The effective hole mass should be 2.107 mₑ, within 0.070 mₑ. Candidates: 16 single layers, calculated in turn with r2SCAN in GPAW.

Each candidate's band gap is already known from earlier calculations, as listed below.

| candidate | band gap (eV) |
|---|---|
| BaBi2Te4 | 1.38 |
| Pb2TeS | 1.34 |
| MgSn3O4 | 3.05 |
| AlN | 3.46 |
| CdSnTe2 | 1.30 |
| Al8Te4Se3S | 1.89 |
| Ga3P2N | 1.54 |
| Mo4Te3Se4S | 1.35 |
| Al8Te4SeS3 | 1.59 |
| ZrHf3SeS7 | 1.43 |
| MgBr2 | 5.12 |
| Zr3Se2S4 | 1.31 |
| PbO | 3.18 |
| CaH2O2 | 4.50 |
| ZnSnTe2 | 1.23 |
| Ga8Te2Se5S | 2.24 |

For single layers, earlier results link band gap and effective hole mass: where the band gap is larger, the effective hole mass is mostly larger as well. This sets the order of the search.

1. Run 1, ZnSnTe2: 0.204 mₑ.
2. The result is too low. Moving to a larger band gap, MgSn3O4 at 3.05 eV gives 7.350 mₑ.
3. Drawing a straight line through the last two results gives about 1.71 eV for the band gap. Of those left, Al8Te4SeS3 (1.59 eV) is nearest: 0.224 mₑ.
4. Linear estimate: target near band gap 1.98 eV. Al8Te4Se3S, at 1.89 eV, is closest among those left and gives 0.238 mₑ.
5. Below target. Next is Ga8Te2Se5S, with a larger band gap of 2.24 eV: 2.067 mₑ.

This crystal matches the target within the tolerance, which ends the search after five runs.